Setting the density of NbGaSe4 (P2/m) by variation of biaxial strain in the (100) plane

For NbGaSe4 (P2/m), the biaxial strain in the (100) plane was sought at which the density equalled 6.06 g/cm³ to within 0.01 g/cm³. The density was calculated with PBE+D3(BJ) using GPAW 26.7.0. Only the settings -0.8, 0, +0.8 and +1.6 % were accessible to the calculations.

The search began at 0 %, where the result was 6.02 g/cm³. The current value was too low, and because stretching a crystal usually lowers its density, the search turned to the side this implied. At -0.8 % the result was 6.06 g/cm³. This value satisfied the tolerance set for the target, and the search finished after two runs in total.